### Finding a target minimum direct gap among sheets that contain selenium

The goal here is to find, among 9 sheets that contain selenium, one with a minimum direct gap of 0.554 eV, within 0.050 eV. Candidates were calculated one after another with LDA in CP2K. The mean nearest-neighbour distance of each candidate is known from earlier calculations and listed below.

| candidate | form | mean nearest-neighbour distance (Å) |
|---|---|---|
| GeAsSe | single layer | 2.369 |
| SbAsTe2Se | single layer | 2.824 |
| ScAsTeSe2 | single layer | 2.690 |
| InSe | turned 180°, Se over In | 2.626 |
| GaInTeSe | 4 layers | 2.605 |
| Mo3SeS5 | single layer | 2.398 |
| ZrSnSe3S | single layer | 2.595 |
| Al2TeSe | 2 layers | 2.530 |
| Bi2TeSeS | 2 layers | 2.919 |

Within sheets that contain selenium, the mean nearest-neighbour distance and the minimum direct gap have mostly moved in opposite directions in earlier results: a larger mean nearest-neighbour distance, a smaller minimum direct gap. That helps decide where to look. First in line is InSe. Its minimum direct gap is 1.120 eV. The result lies above the target. We therefore moved to a larger mean nearest-neighbour distance and tried ScAsTeSe2 (2.690 Å), which gives 1.265 eV. Here ScAsTeSe2 moved the result away from the target, against expectation from the rule of thumb. The mean nearest-neighbour distance alone does not settle it, and we go on. Since the value is too high, the next candidate should have a larger mean nearest-neighbour distance. That is Bi2TeSeS, at 2.919 Å, and it yields 0.530 eV. The search is finished: this is the crystal that was sought, found after three runs.